**Which pressure brings Zr2Ag (I4/mmm) to the wanted volume per atom?**

We calculate the volume per atom of Zr2Ag (I4/mmm) with PBEsol in VASP at several values of the pressure, and stop when it reaches 20.26 Å³ within 0.05 Å³. We restrict the search to 0, 1.5, 3, 4.5 and 6 GPa, since the setup allows runs at these settings only.

The first result is 19.79 Å³, at 4.5 GPa. The current value is too low, and pressure lowers the volume per atom. The next run therefore uses 1.5 GPa and returns 20.29 Å³. The value is close enough to 20.26 Å³, so no further runs follow.